# Finding the biaxial strain in the (11-20) plane at which FeNiTe2 (P-3m1) reaches a target mean nearest-neighbour distance

For FeNiTe2 (P-3m1), we look for the biaxial strain in the (11-20) plane that brings the mean nearest-neighbour distance to 2.5306 Å, within 0.0030 Å. The runs are done with PBEsol in VASP 6.6.1. Runs can only be done at -3.6, -2.4, -1.2 and 0 %. Nothing in between is available.

A first run at 0 % gives a value of 2.5776 Å. So far the result is too high. It is known that stretching a crystal usually moves its atoms apart. This points to -2.4 % as the next setting, and it gives 2.5318 Å. This lies within the tolerance, and the search ends.